We look for the biaxial strain in the (0001) plane that gives Mo4Se7S (P3m1) a mean nearest-neighbour distance of 2.513 Å, within 0.001 Å. Each run is a PET-MAD-S 1.6+D3(BJ) calculation in UPET 0.3.1. The available settings are -2, -1, 0, +1 and +2 %. No other values can be used.

At 0 %, the first run gives 2.505 Å.

With +1 % we get 2.513 Å. We chose this setting because the last value was too low and stretching a crystal usually moves its atoms apart.

That meets the target of 2.513 Å. No more runs are needed.